For Ti2I3Cl3 (Amm2), the strain along [100] under uniaxial stress is sought at which the transverse strain equals 0.170 % to within 0.020 %. The transverse strain is calculated with PBE+D3(BJ) using VASP. It should be recorded that runs were possible at -1, -0.5, +0.5 and +1 % and at no other settings.

Starting at +0.5 %, the calculation yielded −0.080 %. Given that a crystal that is stretched in one direction usually shrinks across it, a value that is too low indicates on which side the next setting should lie. Accordingly, −1 % was chosen and gave 0.174 %. The target is thus met within the tolerance, and the search concludes. Interpolation between the runs places exactly 0.170 % near −0.976 %.